The target is a volume per atom of 11.71 Å³ (within 0.02 Å³) for Si3Ge3N8 (Pm). Calculations with PBE in VASP 6.6.1 locate the required biaxial strain in the (100) plane. Within this study, simulations are restricted to -1.5, -0.75, 0, +0.75 and +1.5 %.

We start at −0.75 % and obtain 11.51 Å³. Because stretching a crystal usually gives it more volume, a result that is too low points to 0 % as the next setting. This run gives 11.61 Å³. From a straight line through the two latest results, the target lies near +0.75 %. We use +0.75 %, the closest setting, and obtain 11.72 Å³. Since this matches the target of 11.71 Å³ within the tolerance, no further runs are needed.

In order of execution, the calculations discussed above are as follows.

```json
[
  {"strain (%)": -0.75, "volume per atom (Å³)": 11.51},
  {"strain (%)": 0, "volume per atom (Å³)": 11.61},
  {"strain (%)": 0.75, "volume per atom (Å³)": 11.72}
]
```